At what pressure does the lattice parameter a of Au2S (Pn-3m) come to 5.3503 Å, within 0.0050 Å? To find out, calculations were run with PBE in GPAW. Calculations are available only at the settings 0, 1, 2 and 4 GPa.

The initial run is made at 0 GPa and gives 5.3616 Å. It is established that pressure usually shortens the lattice parameters. Since the value so far is too high, the search moved to 1 GPa, where the calculation gave 5.3362 Å. No available setting meets the tolerance. The settings 0 GPa and 1 GPa are neighbours, and the target of 5.3503 Å lies between their results, but neither result is close enough. The closer of the two is 0 GPa, with 5.3616 Å. A straight line between the two results reaches the target at about 0.4 GPa.